At which biaxial strain in the (001) plane does the band gap of BaCaTi2O6 (P4mm) reach 2.00 eV, within 0.01 eV? I answer this with PBE calculations in VASP. I can only run the calculations at -2, -1, 0, +1 and +2 %, so the answer must be picked from these settings.

My first run, at 0 %, gives 2.05 eV. Since the result is too high and one run shows no direction, I add a run at -2 %. It gives 2.13 eV.

According to a linear estimate from the last two runs, about +1.2 % should hit the target. The nearest available choice is +1 %. It yields 2.00 eV. The result lies within the tolerance, so I am done after three runs.

The table below lists all the runs I have just described, in the order in which I made them.

| strain (%) | band gap (eV) |
|---|---|
| 0 | 2.05 |
| -2 | 2.13 |
| 1 | 2.00 |